Screening of crystals of space group Pm for a specified Fermi velocity

Using PBE in VASP 6.6.1, we calculated the Fermi velocity for one candidate at a time in order to find which of 10 crystals of space group Pm reaches 2.9 ×10⁵ m/s within 0.3 ×10⁵ m/s. The mean nearest-neighbour distance of each candidate, as obtained in earlier calculations, appears in the table below.

\begin{tabular}{lr}
\hline
candidate & mean nearest-neighbour distance (Å) \\
\hline
Zn2PbSb & 2.8086 \\
YNbZnPd & 2.7663 \\
ScNbVMo & 2.7110 \\
Zn2SnPb & 2.7974 \\
ScNbNi2 & 2.6197 \\
NbW2Mo & 2.7660 \\
YNbZnPt & 2.6991 \\
YNbZnNi & 2.6061 \\
Zn2PbAs & 2.7852 \\
Zn2PbBi & 2.8304 \\
\hline
\end{tabular}

The selection relied on a trend seen in earlier results for crystals of space group Pm, in which a larger mean nearest-neighbour distance usually accompanies a higher Fermi velocity. The initial candidate was Zn2PbBi, whose Fermi velocity came out at 9.4 ×10⁵ m/s. To lower the value, a candidate with a smaller mean nearest-neighbour distance was selected. YNbZnPt, with 2.6991 Å, gave 2.5 ×10⁵ m/s. Fitting a straight line to the last two results suggests a mean nearest-neighbour distance of roughly 2.7067 Å. ScNbVMo, at 2.7110 Å, is the closest of the candidates left and gave 2.8 ×10⁵ m/s. This crystal thus satisfies the target of 2.9 ×10⁵ m/s and concludes the search.